## Crystals of space group C2/m that contain niobium: looking for a chosen density of states near the Fermi level

Among 12 crystals of space group C2/m that contain niobium I want to find one with a density of states near the Fermi level of 1.332 states/eV per atom, within 0.020 states/eV per atom. The density of states near the Fermi level is computed with LDA in GPAW for one candidate after another.

Earlier calculations give me the mean nearest-neighbour distance for each candidate, as follows.

\begin{tabular}{lr}
\hline
candidate & mean nearest-neighbour distance (Å) \\
\hline
TaNbAl6 & 2.6825 \\
NbWSi4 & 2.6184 \\
NbAl6Co & 2.6084 \\
Nb2W3Mo2 & 2.7128 \\
NbMo7 & 2.6953 \\
TiNbAl6 & 2.6714 \\
HfNb2MoC4 & 2.1860 \\
Nb2W2Mo & 2.6917 \\
Ta3Nb2 & 2.7904 \\
NbAs2 & 2.5785 \\
NbAl6Mo & 2.6555 \\
NbVGa6 & 2.5984 \\
\hline
\end{tabular}

Earlier results tell me that, for crystals of space group C2/m that contain niobium, the density of states near the Fermi level mostly follows the mean nearest-neighbour distance. This guides which candidate I try next.

To begin, I calculate Nb2W2Mo and obtain a density of states near the Fermi level of 0.507 states/eV per atom. Too low, then. I move to Ta3Nb2, whose mean nearest-neighbour distance is larger at 2.7904 Å, and get 1.327 states/eV per atom. The result lies within the tolerance of the target, which makes this the crystal I wanted.